Using VASP with r2SCAN, we search for the biaxial strain in the (010) plane at which the band gap of RbHO (P2_1/m) equals 3.97 eV within 0.01 eV. Each crystal structure was first relaxed with PBEsol, and the calculations were then performed on the relaxed structures. Calculations are possible at -0.75, 0, +0.75 and +1.5 %, but not at any setting in between.

The first calculation is made at 0 % and gives 3.93 eV. This is too low. With only one run it is not clear which way to go, so a second run is made at +0.75 %. It gives 3.87 eV.

From a straight line through the two most recent points, the target lies near -0.50 %. At -0.75 %, the nearest available setting, the result is 3.97 eV. As this falls within the tolerance, we stop the search, having made three runs in total.